### Finding a crystal with a given mean nearest-neighbour distance among crystals that contain silicon

The task is to pick, from 11 crystals that contain silicon, one with a mean nearest-neighbour distance of 2.202 Å, allowing 0.030 Å either way. The mean nearest-neighbour distance of each candidate is calculated with PET-MAD-S 1.6 in UPET 0.3.1, one at a time. We do not need to calculate the mean atomic mass, because it is already known for all candidates, and the table lists it.

```
candidate	mean atomic mass (u)
CaLaAuSi3 (Amm2)	77
Si6GeSn (Amm2)	45
W5Si2Ge (Ima2)	131
CdSiN2 (P3m1)	42
ZrMoSiC (R3m)	57
CuSi2P3 (P3m1)	35
Si5Ge (Pmma)	36
SiGe5Sb8 (Pm)	98
YScV2Si4S4 (I4mm)	40
Rb2SiF6 (Fm-3m)	35
SiSn3Se8 (C2/m)	85
```

A useful guide here comes from earlier results for crystals that contain silicon. In these, a higher mean atomic mass is mostly found together with a larger mean nearest-neighbour distance, and we chose candidates accordingly.

We start with ZrMoSiC. Its mean nearest-neighbour distance is 2.301 Å. That is too high. The next candidate should have a lower mean atomic mass, so we choose Si6GeSn, with 45 u, and obtain 2.396 Å. Against the rule of thumb, Si6GeSn takes us further from the target. The mean atomic mass is clearly not the whole story, but the search goes on. We need to bring the value down, so the next crystal should have a lower mean atomic mass. We pick CuSi2P3 (35 u) and get 2.204 Å. This crystal is therefore the one we set out to find, with 2.202 Å as the target, and no further candidates needed checking.